We screen 10 crystals that contain bismuth for a formation energy of −0.35 eV/atom, with a tolerance of 0.06 eV/atom. Each calculation uses PBEsol in GPAW and treats a single candidate.

The following table gives the known mean atomic mass for all candidates.

```
candidate   structure  mean atomic mass (u)
BiP3Te4Se2       Imm2                 97.02
BiSb             P2/c                165.37
Bi4PClO4         C2/m                 96.63
BiSbTe4          C2/m                140.19
BiSbTe3          Pnma                142.71
HgSnBi2           R3m                184.31
Ca2HfMnBi4      P-4m2                143.69
NaBiTeSe         P3m1                109.64
AuMo2BiO6        Pmm2                 69.38
TaV2BiO10          P4                 46.56
```

The choice of candidates follows a trend in earlier results for crystals that contain bismuth. There, a higher mean atomic mass mostly comes with a higher formation energy. Our first candidate, TaV2BiO10, yields −2.01 eV/atom. The value lies below the target, so we move to a higher mean atomic mass. Ca2HfMnBi4 has 143.69 u and gives −0.35 eV/atom. This lies within the tolerance, so this crystal is the one looked for.